Tuning the formation energy of Si3N4 (Fd-3m) by share of Si replaced by Ge

For Si3N4 (Fd-3m), which share of Si replaced by Ge gives a formation energy of −1.209 eV/atom, within 0.050 eV/atom? Each run is a PBEsol calculation in VASP 6.6.1. The set of possible settings is fixed. It consists of 0, 16.7, 50, 83.3 and 100 %.

At 50 %, the first run gives −0.695 eV/atom. Too high. A single run cannot tell which way to go. The next run is at 83.3 %: −0.323 eV/atom.

From the last two runs, a straight line puts the target at about 4 %. At 0 % the value is −1.183 eV/atom. That meets the tolerance, and the search stops after three runs.